## Searching crystals that contain zinc for a target density

Question: which of 13 crystals that contain zinc reaches a density of 5.3 g/cm³, within 0.1 g/cm³? Candidates are taken one by one and calculated with PBE in CP2K 2026.2. For every candidate the mean atomic mass is known in advance. It is given in the table below.

| candidate | mean atomic mass (u) |
|---|---|
| Zn2Al3 (P-1) | 42 |
| ZnSn5O6 (Cm) | 63 |
| ZnAl2SiN4 (Pm) | 25 |
| Zn2CdS3 (P3m1) | 57 |
| ZnAlGe (P4mm) | 55 |
| ZnHgTeSe (Pmm2) | 118 |
| Cu2ZnSnS4 (I-4) | 55 |
| Zn2SeS (P3m1) | 60 |
| Zn3HgTe4 (P3m1) | 113 |
| CsLaZnTe3 (Cmcm) | 120 |
| ZnSiAs2 (P3m1) | 61 |
| ScZn2Ru (Heusler) | 69 |
| MnZnO2 (Cm) | 38 |

To choose among the candidates, we use what earlier results show for crystals that contain zinc: a higher mean atomic mass mostly comes with a higher density. For ZnHgTeSe, the first candidate, the result is 6.5 g/cm³. Too high, so a lower mean atomic mass is wanted next. ScZn2Ru, with 69 u, gives 7.4 g/cm³. For ScZn2Ru the value went the wrong way. This shows that mean atomic mass is only a rough guide, and the search continues. Since the value lies above the target, we take ZnAl2SiN4, whose mean atomic mass is lower at 25 u. Its result is 4.0 g/cm³. From the last two results, a straight line meets the target at a mean atomic mass of roughly 42 u. Among those left, Zn2Al3 is nearest with 42 u, and its result is 4.3 g/cm³. The result is too low. We move to a crystal with a higher mean atomic mass, ZnSn5O6 (63 u), which gives 5.4 g/cm³. Since this lies within the tolerance, the search ends with this crystal.